# The elastic constant C13 of crystals that contain gallium: finding a match to a target

Which of 10 crystals that contain gallium has an elastic constant C13 of 110.26 GPa, within 3.00 GPa? The elastic constant C13 is calculated with PBEsol in VASP 6.6.1, one candidate at a time.

The table lists the formation energy of each candidate from earlier calculations.

| candidate | formation energy (eV/atom) |
|---|---|
| Ga6Sb3As2P (P3m1) | -0.1830 |
| Ga5SbP4 (I-4m2) | -0.3051 |
| Ga4Sb2AsP (I-42m) | -0.1915 |
| Ga5SbAs2P2 (I-4m2) | -0.2725 |
| Al2GaIn2P5 (R3m) | -0.3629 |
| AlGa3SbP3 (P3m1) | -0.2621 |
| YSc2GaN4 (I4/mmm) | -1.4467 |
| AlGa4Sb2As3 (R3m) | -0.2035 |
| Al2GaAs2P (I-4m2) | -0.4308 |
| GaAuSiSe4 (I-4) | -0.3516 |

In earlier results for crystals that contain gallium, formation energy and elastic constant C13 mostly move in opposite directions, a higher formation energy coming with lower values of elastic constant C13. The next candidate is chosen accordingly.

The first result, for Ga4Sb2AsP, is 43.73 GPa.

Too low. Moving to a lower formation energy, the next candidate is Al2GaAs2P (-0.4308 eV/atom), which yields 56.57 GPa.

Linear estimate from the last two results: a formation energy of about -1.4314 eV/atom. Next is YSc2GaN4, nearest at -1.4467 eV/atom, giving 135.32 GPa.

No untried candidate has a formation energy between -1.4467 eV/atom and -0.4308 eV/atom, the range indicated by the results and the search rule. The search therefore ends without a hit. Of the crystals tried, YSc2GaN4 came closest, at 135.32 GPa.